### Finding the biaxial strain in the (100) plane that gives TiTaCo6 (P4/mmm) the wanted density

To find the biaxial strain in the (100) plane that brings the density of TiTaCo6 (P4/mmm) to 10.088 g/cm³, within a tolerance of 0.020 g/cm³, a sequence of MACE-MPA-0 calculations was run with MACE 0.3.16. Because runs can be performed only at 0, +1.5, +3 and +4.5 %, the discussion that follows is confined to these settings.

At 0 %, the initial calculation yields 10.132 g/cm³. The result so far was too high, and since stretching a crystal usually lowers its density, the next run used +3 %, which gave 9.947 g/cm³.

Because the target falls between what was found at 0 % and at +3 %, the search continues at +1.5 %, between the two, and obtains 10.018 g/cm³. The target of 10.088 g/cm³ falls between the results for 0 % and +1.5 %, two neighbouring settings, and since neither is within the tolerance, the search concluded without a match. The closest result is that of 0 %, at 10.132 g/cm³, while a straight line between the two points meets the target at about +0.6 %.

For reference, the table below lists every run discussed so far, arranged in the sequence in which it was performed.

```
strain (%)  density (g/cm³)
0                    10.132
3                     9.947
1.5                  10.018
```